# Searching crystals of space group R3m for a crystal with a given Debye temperature

Among 8 crystals of space group R3m, we look for a Debye temperature of 277.75 K within 20.00 K, running vdW-DF-C09 calculations in SIESTA 5.4.2 for one candidate at a time.

For each candidate, the mean nearest-neighbour distance is already known from earlier calculations:

<table>
<tr><th>candidate</th><th>mean nearest-neighbour distance (Å)</th></tr>
<tr><td>GaAlSb2</td><td>2.6722</td></tr>
<tr><td>InBSbP</td><td>2.2131</td></tr>
<tr><td>Al2PN</td><td>2.0432</td></tr>
<tr><td>CdPbSeS</td><td>2.8272</td></tr>
<tr><td>GaAlAs2</td><td>2.4714</td></tr>
<tr><td>BiSb</td><td>3.0299</td></tr>
<tr><td>GaBP2</td><td>2.0870</td></tr>
<tr><td>Zn2AsI</td><td>2.4721</td></tr>
</table>

The choice follows a trend from earlier results for crystals of space group R3m: where the mean nearest-neighbour distance is larger, the Debye temperature is mostly lower.

The first candidate is BiSb, and its Debye temperature comes out at 160.74 K. The last value lies below the target, so the next candidate needs a smaller mean nearest-neighbour distance. We choose GaAlSb2 (2.6722 Å), which gives 265.19 K. This is the crystal in question, and the search ends after two runs.